### Setting the volume per atom of TaMo5N6 (C2/m) by means of the pressure

To find the pressure that gives TaMo5N6 (C2/m) a volume per atom of 10.09 Å³ within 0.01 Å³, I ran a series of PBE calculations with SIESTA. Only a fixed set of settings could be run, namely 0, 2, 4 and 6 GPa.

The first run, at 4 GPa, gave 10.15 Å³. The last result was too high, and because pressure lowers the volume per atom, the following run used 6 GPa. It returned 10.09 Å³. Since this value lies within the tolerance, no further runs were needed, and the search took two runs in total.